The task was to find a crystal with a mean nearest-neighbour distance of 2.547 Å, within 0.040 Å, among 14 crystals of three elements. Calculations used CHGNet 0.3.0+D3(BJ) in the chgnet package, one crystal after another. Each candidate came with a known mean atomic mass, shown below.

| candidate | structure | mean atomic mass (u) |
|---|---|---|
| TiCl2F2 | Cmmm | 31 |
| Ba3Cd2As4 | C2/m | 104 |
| La4Ti3O12 | R-3 | 47 |
| In2AsP | Pmn2_1 | 84 |
| ZnCd2S3 | P3m1 | 64 |
| MgZn3O4 | Cm | 36 |
| K2PtI6 | P4/mnc | 115 |
| Cu5Ag3O4 | Cm | 59 |
| TiPtSi | Pnma | 90 |
| Ga2AsP | Pmn2_1 | 61 |
| HfSiSe | P4/nmm | 95 |
| MoTeSe | P6_3mc | 101 |
| AlB5N6 | P-6m2 | 14 |
| In4SeS5 | C2 | 70 |

The choice followed earlier results for crystals of three elements. In these, the mean nearest-neighbour distance was mostly larger where the mean atomic mass was higher.

First came Ba3Cd2As4. Its mean nearest-neighbour distance was 2.864 Å.

Too high. The next candidate needed a lower mean atomic mass. In2AsP had 84 u and gave 2.562 Å.

This was the one. It met the target of 2.547 Å, and the search ended after two runs.